This section seeks the pressure that brings the maximum atomic spin moment of MnHO2 (P2_1/c) to 3.23 μB within 0.01 μB, using a series of PBEsol calculations in VASP 6.6.1. The set of settings at which calculations were possible is limited to 0, 4, 8 and 16 GPa.

The search begins at 0 GPa, where the value obtained is 3.46 μB. A value that is too high at an extreme setting leaves only one direction open. Accordingly, 4 GPa was examined next, and it gave 3.41 μB. Drawing a straight line through the two most recent results suggests about 18.4 GPa. The run is therefore made at 16 GPa, the nearest available setting, and yields 3.23 μB. The result is therefore within the tolerance, and the search concludes.